This section seeks, among 12 crystals that contain lead, one whose band gap is 4.5 eV within 0.1 eV. Each candidate is calculated in turn with evGW0@r2SCAN in VASP 6.6.1. Structural relaxation had already been done with HSE06, and the calculations use those structures. For all candidates, the known mean atomic mass is given in the following table.

<table>
<tr><th>candidate</th><th>mean atomic mass (u)</th></tr>
<tr><td>GePb3Te4 (R3m)</td><td>150.58</td></tr>
<tr><td>ZrSnPb2O6 (P4/mmm)</td><td>72.03</td></tr>
<tr><td>MgPbP2 (I-42d)</td><td>73.36</td></tr>
<tr><td>Ba2CaTi4PbO12 (Fmm2)</td><td>45.27</td></tr>
<tr><td>Ca2PbO4 (I4/mmm)</td><td>50.19</td></tr>
<tr><td>BaTi2PbO6 (Pmm2)</td><td>53.63</td></tr>
<tr><td>GePbTe2 (Pm)</td><td>133.76</td></tr>
<tr><td>BaSnPbO4 (Cmc2_1)</td><td>75.32</td></tr>
<tr><td>CaSn2PbO6 (P4/mmm)</td><td>58.07</td></tr>
<tr><td>PbTe (rock salt)</td><td>167.40</td></tr>
<tr><td>Ge3PbTe4 (R3m)</td><td>116.94</td></tr>
<tr><td>Mg2SiPbP4 (I-4)</td><td>50.97</td></tr>
</table>

Earlier results for crystals that contain lead show that those with a higher mean atomic mass mostly have a smaller band gap. This guides the choice among the candidates. Starting with GePb3Te4, the calculation gives 0.8 eV. The result is too low, so the next candidate should have a lower mean atomic mass: Ba2CaTi4PbO12, at 45.27 u, which gives 4.5 eV. With this result inside the tolerance, the search among crystals ends after two runs.